The question is which of 12 crystals of space group I4/mmm that contain oxygen has a minimum direct gap of 5.9 eV, within 0.2 eV. The minimum direct gap is calculated for one candidate at a time with GLLB-SC in GPAW 26.7.0. All calculations use structures relaxed beforehand with r2SCAN.

For all candidates the mean atomic mass is available in advance. It is listed below.

```
candidate	mean atomic mass (u)
Ba2GeO4	58.76
Ba2SnO4	65.34
Ba2PbO4	77.98
KAgO	54.32
Sr2SnO4	51.14
Sr2SiO4	38.19
Cs2HgO2	99.68
CaO2	24.03
Sr2ZrO4	47.21
BaO2	56.44
Ba2HfO4	73.88
SiO2	20.03
```

Within crystals of space group I4/mmm that contain oxygen, those with a higher mean atomic mass have in earlier results mostly shown a smaller minimum direct gap. The next candidate is chosen with this in mind.

The first calculation, for Ba2PbO4, yields a minimum direct gap of 3.3 eV.

Too low a result calls for a lower mean atomic mass. The candidate Sr2ZrO4, at 47.21 u, gives 6.3 eV.

Joining the two most recent results by a straight line indicates a mean atomic mass of about 51.31 u. Among those left, Sr2SnO4 (51.14 u) lies nearest and gives 5.8 eV.

The crystal sought has thereby been found, after three runs in total.